Search over biaxial strain in its plane for a target ionisation energy of ZrTi2SnS8 (single layer)

For ZrTi2SnS8 (single layer), the biaxial strain in its plane is sought at which the ionisation energy equals 6.62 eV to within 0.01 eV. The runs were made in GPAW with MS2. Relaxation of the crystal structures was carried out earlier with PBEsol. For this question, results can be obtained at 0, +1, +2 and +4 % only.

A first run was made at 0 %, giving 6.45 eV. The first run was made at an end of the available range, and the value obtained was too low. Only settings on one side therefore remain, and +1 % is used next. A value of 6.54 eV is obtained. A linear estimate from the last two runs places the target near +1.9 %. The closest available setting is +2 %, where 6.62 eV was obtained. The value is accepted, since it falls within the tolerance of the target. The search ends after three runs.